### Finding the pressure that gives IrRu6 (P-3m1) a chosen volume per atom

Using PW91 in SIESTA 5.4.2, we look for the pressure at which IrRu6 (P-3m1) has a volume per atom of 13.74 Å³, give or take 0.01 Å³. In this workflow the setting can take the values 0, 1.5, 3 and 6 GPa and nothing in between.

The search begins with a run at 0 GPa, which gives 13.99 Å³. The next run uses 1.5 GPa. It was chosen because the value so far is too high and because pressure lowers the volume per atom. The result is 13.93 Å³. A straight line through the last two runs reaches the target at about 6.2 GPa. The nearest setting available is 6 GPa, which gives 13.75 Å³. That is close enough to 13.74 Å³ to fall within the tolerance, and the search stops after three runs.